Which biaxial strain in the (0001) plane gives VAlHN2 (P-6m2) the wanted density

I looked for the biaxial strain in the (0001) plane that brings the density of VAlHN2 (P-6m2) to 3.949 g/cm³, within 0.010 g/cm³, using PET-OMat-S in UPET and trying one setting after another. Bear in mind that the calculations can be set up at -1, 0, +1 and +2 % and at no other settings.

The first setting was +1 %, with a result of 3.879 g/cm³. The value so far was too low, and since stretching a crystal usually lowers its density, the next setting had to lie on the side that corrects this. I chose 0 %, which gave 3.950 g/cm³. Since this lies within the tolerance, the search was complete after two runs.